# Screening crystals of space group Pm for a target volume per atom

Using r2SCAN in GPAW 26.7.0, we calculate the volume per atom of one candidate after another from 12 crystals of space group Pm until one comes within 0.400 Å³ of 9.043 Å³. The candidates, with their known mean atomic mass, are listed in the following table.

| candidate | mean atomic mass (u) |
|---|---|
| Si5C3 | 22.1 |
| Ti3PdSi4 | 45.3 |
| Cu3Ag2PdSn2 | 93.8 |
| Ni3PdSi3Ge | 54.9 |
| CoNi2PtSi4 | 60.5 |
| Ti3PtSi4 | 56.4 |
| Si3GeC2N8 | 20.9 |
| Hg4SeS3 | 122.2 |
| Si3Ge3SnC | 54.1 |
| Ir4SiGe3 | 126.9 |
| In3P2N | 70.1 |
| MgZn3O4 | 35.6 |

The choice is guided by earlier results for crystals of space group Pm, in which those with a higher mean atomic mass mostly have a larger volume per atom as well.

Starting with MgZn3O4, we obtain a volume per atom of 11.787 Å³. The result is above the target. We therefore move to a lower mean atomic mass and take Si3GeC2N8 (20.9 u), which gives 9.293 Å³. This is the crystal that was sought, so the search stops after two runs.